Sought is the biaxial strain in the (0001) plane at which In2AsP (R3m) has a mean nearest-neighbour distance of 2.5871 Å, within 0.0020 Å. Calculations with PBEsol in VASP 6.6.1 are used. Runs are restricted to -2, -1, 0, +1 and +2 %, and no other settings can be used.

A first run is made at 0 %, giving 2.5703 Å. It is known that stretching a crystal usually moves its atoms apart. With the current value too low, +2 % was therefore chosen next, and 2.5880 Å was obtained. With this, 2.5871 Å is matched within the tolerance after two runs, and the search is closed.